### Finding the share of Ga replaced by Al that gives Ga4Te2SeS (P3m1) a wanted band gap

We want the band gap of Ga4Te2SeS (P3m1) to be 1.31 eV, within 0.04 eV, and vary the share of Ga replaced by Al to get there. The calculations use G0W0@PBE in VASP. These values rest on structures relaxed earlier with PBE+D3(BJ). Possible runs are restricted to the settings 0, 25, 50, 75 and 100 %.

We start at 75 % and obtain 1.41 eV. The value is above the target. With a single point the direction is not yet known, so we try 50 % next and get 1.32 eV. This meets the target: at 50 % the value is 1.32 eV. The search took two runs.